## Finding the right share of Sb replaced by P for a target Debye temperature of GaSb (zinc blende)

The question here: at what share of Sb replaced by P does the Debye temperature of GaSb (zinc blende) reach 356.5 K, within 8.0 K? We answer it with PET-OMat-S calculations in UPET. In this set of calculations, runs are possible at 0, 25, 50, 75 and 100 % and nowhere in between.

We start at 100 % and get 422.0 K.

We started at the edge of the range and landed too high. From here the search can only go one way, so we try 75 %. This gives 351.2 K. That meets the target, so we stop after two runs.